The goal is to find, among 14 crystals of space group Cm, one with an estimated Vickers hardness of 4.9 GPa ± 0.4 GPa. Each candidate is calculated with MACE-MPA-0 in MACE.

Earlier calculations give the following values of volume per atom for the candidates.

| candidate | volume per atom (Å³) |
|---|---|
| AlGa2In2As5 | 25.9 |
| AlIn5P6 | 25.6 |
| Al4GaInN6 | 11.6 |
| AlGa3SbAs3 | 25.0 |
| Si13Ge | 20.6 |
| AlGa4Sb2As3 | 25.9 |
| AlGaB2N4 | 8.4 |
| Al3In2As3P2 | 24.4 |
| GaIn2As3 | 27.8 |
| Al5GaAs5P | 22.9 |
| GaIn5As5N | 26.0 |
| Al6Sb5As | 28.7 |
| Al4PN3 | 12.9 |
| GaB5Sb2As4 | 16.8 |

For crystals of space group Cm, earlier results link a larger volume per atom to a lower estimated Vickers hardness in most cases. This trend guides which candidate is tried next.

We start with GaIn5As5N. Its estimated Vickers hardness comes out as 3.4 GPa. Too low. The next candidate, Al3In2As3P2, has a smaller volume per atom of 24.4 Å³ and gives 4.8 GPa. This is the crystal the search was looking for.